# Which of the crystals of space group Immm that contain ruthenium has the maximum zone-centre phonon frequency without LO shift we want

To find, among 8 crystals of space group Immm that contain ruthenium, the one with a maximum zone-centre phonon frequency without LO shift of 238.76 cm⁻¹, within 6.00 cm⁻¹, I calculated the candidates one by one using PET-OMat-S in UPET. Each candidate's bulk modulus was already available from earlier calculations, and the table below lists them.

```
candidate,bulk modulus (GPa)
Ni4RuSi10,155.88
Ni2RuSi6,158.58
NiRu2,250.98
AlRu3,242.74
MnNi5PtRu,185.17
Pt4Ru,248.87
Co2RuSi6,170.48
Ru2MoSi6,176.41
```

For crystals of space group Immm that contain ruthenium, earlier results show the bulk modulus and maximum zone-centre phonon frequency without LO shift mostly move in opposite directions: where the bulk modulus is higher, the maximum zone-centre phonon frequency without LO shift is mostly lower. That guided the choice.

1. My first choice was AlRu3, and its maximum zone-centre phonon frequency without LO shift turned out to be 390.07 cm⁻¹.
2. Since the result was above the target, I moved to NiRu2, with a higher bulk modulus of 250.98 GPa, and got 239.82 cm⁻¹.

That matches 238.76 cm⁻¹, so this crystal is the one the search was after.